The search covers 10 crystals of the CsCl type and seeks a bulk modulus of 97 GPa, within 9 GPa. The bulk modulus of each candidate is calculated separately with PBEsol in VASP. For each candidate, the mean nearest-neighbour distance is known from earlier calculations and is given below.

```
candidate  mean nearest-neighbour distance (Å)
BePd                                      2.42
SrCd                                      3.45
MnSi                                      2.40
LiGd                                      3.19
BiSb                                      3.32
CaCd                                      3.27
NbW                                       2.78
PtSi                                      2.64
BaCd                                      3.59
MgAu                                      2.82
```

Within crystals of the CsCl type, earlier results link a larger mean nearest-neighbour distance to a smaller value of bulk modulus in most cases. The candidates are chosen accordingly.

1. Starting with SrCd, the bulk modulus is found to be 28 GPa.
2. Because the result is too low, LiGd is calculated next. Its mean nearest-neighbour distance of 3.19 Å is smaller, and it yields 27 GPa.
3. Contrary to the rule of thumb, LiGd lies further from the target than the previous candidate. Other factors besides the mean nearest-neighbour distance evidently matter, and the search goes on. Because the result is too low, MgAu is calculated next. Its mean nearest-neighbour distance of 2.82 Å is smaller, and it yields 93 GPa.

This crystal fulfils the condition, which concludes the search.